This record follows a search for the biaxial strain in the (001) plane that brings the volume per atom of TiS3 (P2_1/m) to 17.923 Å³, within 0.040 Å³. All runs used SevenNet-l3i5+D3(BJ) in SevenNet. Keep in mind that runs exist for -1, 0, +1 and +2 % only.

We start at 0 %, which gives 17.639 Å³. Given that the value is too low and that stretching a crystal usually gives it more volume, the appropriate next setting is +2 %. It yields 18.156 Å³. The last two runs, joined by a straight line, point to about +1.1 %. The nearest available setting is +1 %. It gives 17.898 Å³. This meets the target within the tolerance. In total the search took three runs.